# Searching crystals of four elements for a wanted band gap

Task: among 11 crystals of four elements, find one with a band gap of 5.008 eV, within 0.200 eV. Each candidate is calculated separately with HSE06 in the unnamed plane-wave code. Before these calculations, the structures had been relaxed with another method, r2SCAN. Each candidate's mean atomic mass is given below. It does not need to be calculated:

| candidate | structure | mean atomic mass (u) |
|---|---|---|
| Al8FeRuOs2 | Pm | 62.77 |
| SrPdS2O | Cmcm | 54.83 |
| LaAl2BiO6 | R32 | 49.78 |
| ScAl2GaAs4 | P4/mmm | 58.54 |
| Nb4MoCN4 | P3m1 | 53.56 |
| RhIrWMo | Pmmm | 143.73 |
| Li2Ga2Se3S | C2 | 52.79 |
| KLaZr2O6 | Pmm2 | 45.64 |
| Li4TiCO6 | C2 | 15.30 |
| SrCaTi2O6 | P4/mmm | 31.94 |
| MgGe2TeO6 | Fm-3m | 39.32 |

Among crystals of four elements, earlier results show that a higher mean atomic mass mostly goes with a smaller band gap. We use this to choose the next candidate.

First, ScAl2GaAs4 is calculated, giving 0.000 eV.

That is too low, so the next candidate should have a lower mean atomic mass: Li4TiCO6, with 15.30 u. It gives 6.083 eV.

From a linear estimate based on the last two results, the target lies near a mean atomic mass of 22.94 u. We take SrCaTi2O6 (31.94 u) and get 3.358 eV.

After three runs, the search stops without a match. The results so far and the rule behind the search say that the wanted crystal should have a mean atomic mass between 15.30 u and 31.94 u. None of the untried candidates falls in that range. The closest result was that of Li4TiCO6, with 6.083 eV.